Among 12 crystals of four elements, we search for one whose formation energy equals -2.2067 eV/atom to within 0.0800 eV/atom. Each candidate is calculated in turn with PBEsol in VASP.

The mean nearest-neighbour distance of every candidate is already known from earlier calculations and is collected below.

| candidate | structure | mean nearest-neighbour distance (Å) |
|---|---|---|
| KNa4AuSb2 | R-3m | 3.0193 |
| BaSrSb4O12 | P2/m | 2.0744 |
| MgZrGaRu | F-43m | 2.7835 |
| MgTi4ZnS8 | F-43m | 2.3506 |
| SrGdCuO4 | I4mm | 2.0602 |
| HfTaCo4Ge4 | Cmmm | 2.3870 |
| Ga2In2AsP3 | Cm | 2.4168 |
| Y2GaInN4 | R3m | 2.3061 |
| HfTa2MoC4 | R3m | 2.2149 |
| AlSb2AsP2 | P3m1 | 2.5161 |
| HfGe2SnO8 | Cmmm | 1.9316 |
| ScTa2AlO8 | P2 | 1.9287 |

For crystals of four elements, earlier results indicate that the formation energy is mostly higher where the mean nearest-neighbour distance is larger. This relation helps in choosing which candidate to try.

1. Starting with KNa4AuSb2, we obtain a formation energy of -0.4299 eV/atom.
2. Since the value is too high, we move to a crystal with a smaller mean nearest-neighbour distance, namely Ga2In2AsP3 at 2.4168 Å. Its result is -0.2692 eV/atom.
3. For Ga2In2AsP3, the value moved the wrong way despite its mean nearest-neighbour distance, which shows that other factors play a part. The search goes on. Since the value is too high, we move to a crystal with a smaller mean nearest-neighbour distance, namely HfGe2SnO8 at 1.9316 Å. Its result is -2.1784 eV/atom.

This crystal is therefore the one being looked for, and the search stops.